The aim is to find the strain along [100] under uniaxial stress at which Rb2Pd3Te4 (Fddd) has a volume per atom of 32.08 Å³ within 0.01 Å³, using MACE-MPA-0 calculations in MACE 0.3.16. Runs are available only at 0, +1, +2 and +3 %.

A first calculation at 0 % yields 31.96 Å³. The last result is too low. Given that stretching a crystal usually gives it more volume, the search continues with +2 %. The result there is 32.08 Å³. This is within the tolerance, and the search ends.